### Search among crystals of space group P-3m1 for a given transverse speed of sound

A crystal with a transverse speed of sound of 2.3 km/s (tolerance 0.1 km/s) is sought among 11 crystals of space group P-3m1. Each candidate is calculated in turn, using LDA in Quantum ESPRESSO.

The candidates are listed with their known mean atomic masses:

| candidate | mean atomic mass (u) |
|---|---|
| ScInCu2O4 | 43.86 |
| Ba3Zn2Cd | 109.19 |
| MgPb2S3 | 89.15 |
| MgBe2N2 | 14.07 |
| Ti3RuOs2 | 104.19 |
| SrIn2H2 | 63.86 |
| Sc3Au2Pt | 120.65 |
| CdPb2S3 | 103.83 |
| MgBe2P2 | 20.86 |
| AlIn2As3 | 80.23 |
| MgBe2As2 | 38.43 |

Among crystals of space group P-3m1, earlier results indicate that a higher mean atomic mass mostly goes with a lower transverse speed of sound. The choice of candidates was guided by this.

Ba3Zn2Cd is calculated first: 1.7 km/s.

The value falls short of the target. A lower mean atomic mass is chosen, that of MgPb2S3 (89.15 u), giving 2.3 km/s.

The crystal sought is therefore this one. No further candidates were examined.